Which of 13 crystals that contain sodium has an effective hole mass of 3.030 mₑ, within 0.100 mₑ? The effective hole mass is calculated with PBEsol in GPAW, one candidate at a time. The table lists the band gap for each candidate, taken from earlier calculations.

```
candidate,structure,band gap (eV)
KNaSe,P4/nmm,2.02
NaYSn2O6,P4/mmm,1.60
CsNa2As,Heusler,0.58
Na3Y3Se2S4,P-1,1.99
NaLaMg4As4,P2/m,0.83
NaMgVO4,Cmcm,3.57
Na2WSnO6,R-3,2.86
RbNaO,P4/nmm,0.86
NaZnP,half-Heusler,0.63
NaAg2IBr2,P3m1,1.23
Na2CdSnS4,I-42m,1.86
Na5YSe2S2,P2_1,2.47
Na2Si2Se5,Cmcm,2.44
```

For crystals that contain sodium, earlier results show band gap and effective hole mass mostly rising together. A larger band gap therefore points to a larger effective hole mass. For RbNaO, the first candidate, the effective hole mass comes out as 2.848 mₑ. Too low, so the search moves to a larger band gap and takes NaAg2IBr2 (1.23 eV), which yields 0.766 mₑ. The result for NaAg2IBr2 moved away from the target, against the rule of thumb, so the band gap is not all that counts. The search goes on. A larger band gap should raise the result, so Na2WSnO6 (2.86 eV) follows and gives 3.069 mₑ. That matches the target of 3.030 mₑ, so this is the crystal sought. The search ends after three runs.